Which of 11 yttrium-doped crystals that contain oxygen has a change in volume per atom of -0.808 %, within 0.200 %? The change in volume per atom is calculated with PBE in VASP, one candidate at a time.

Earlier calculations give the distance to the site's neighbours of each candidate, as listed below.

```
candidate	crystal structure	defect	mean distance to neighbours (Å)
Al2SiO5	Pnma	Y-doped, cell of 32 atoms	2.196
HfSnO4	Cmmm	Y-doped, cell of 24 atoms	2.235
ZrHf3O8	I-42m	Y-doped, cell of 48 atoms	2.253
Ba2TiNbO6	P4/mmm	Y-doped, cell of 30 atoms	2.818
ZrHfO4	Pban	Y-doped, cell of 24 atoms	2.291
Zr2HfTiO8	I-42m	Y-doped, cell of 24 atoms	2.255
ZrNbO4	P-4m2	Y-doped, cell of 24 atoms	2.244
Ca2WMoO8	I-4	Y-doped, cell of 24 atoms	2.397
HfSiO4	Cmmm	Y-doped, cell of 24 atoms	2.199
BaTi2As2O	P4/mmm	Y-doped, cell of 24 atoms	3.785
Zr3HfO8	I-42m	Y-doped, cell of 24 atoms	2.274
```

For yttrium-doped crystals that contain oxygen, earlier results show that the change in volume per atom is mostly smaller when the distance to the site's neighbours is larger, so the next candidate is chosen with that in mind.

The first candidate is Y-doped ZrNbO4, and its change in volume per atom comes out as 1.642 %. That is too high, so a crystal with a larger distance to the site's neighbours comes next: Y-doped Ba2TiNbO6, with 2.818 Å. It gives -0.778 %. This crystal is the one that was looked for, so the search ends here.